Selecting among crystals with the half-Heusler structure by quasiparticle mass enhancement

Which of 13 crystals with the half-Heusler structure reaches a quasiparticle mass enhancement of 1.24, within 0.01? Candidates are calculated one after another with PBEsol+DMFT in w2dynamics. All structures had been relaxed with r2SCAN before these calculations. The calculations assume a paramagnet at 600 K. For each candidate, the maximum instantaneous d-shell moment is available from earlier calculations. The values are as follows.

```
candidate  max. instantaneous moment of a d shell (μB)
InNiSb                                             1.0
MgNiSb                                             0.9
NiSiGe                                             1.0
PdPtSi                                             0.8
AlCoGe                                             1.3
InNiSn                                             0.9
CoPtSi                                             1.4
ZnNiSb                                             0.9
InNiBi                                             0.9
CoSiGe                                             1.3
NiSnSb                                             1.0
InAuPd                                             0.7
PtRhSi                                             1.2
```

In earlier results for crystals with the half-Heusler structure, the maximum instantaneous d-shell moment and the quasiparticle mass enhancement mostly rise together. A candidate with a larger maximum instantaneous d-shell moment is therefore expected to have a larger quasiparticle mass enhancement. Candidate one, NiSnSb, yields 1.14. The result is below target. Next is PtRhSi, with a larger maximum instantaneous d-shell moment of 1.2 μB, giving 1.06. PtRhSi shifted the value the wrong way. Maximum instantaneous d-shell moment does not account for everything here. To raise the value, CoPtSi (maximum instantaneous d-shell moment 1.4 μB, so larger) is tried: 1.36. The value is too high. AlCoGe, whose maximum instantaneous d-shell moment is smaller at 1.3 μB, gives 1.24. This is close enough to 1.24. The crystal sought has been found after four runs.